In this protocol the pressure is varied until the minimum direct gap of LiZnAs (half-Heusler), calculated with PBEsol in VASP, matches 1.517 eV within 0.040 eV. Runs are available at 0, 4, 8, 12 and 16 GPa and at no other setting.

We begin at 12 GPa, where the calculation yields 1.440 eV.

Since the value is too low and a single point cannot indicate which way to proceed, a second run at 16 GPa follows. It gives 1.630 eV.

No setting reaches the target of 1.517 eV within the tolerance. The results for the neighbouring settings 12 GPa and 16 GPa lie on either side of it, and 12 GPa, with 1.440 eV, is the closer one. A straight line through both results crosses the target at approximately 13.6 GPa.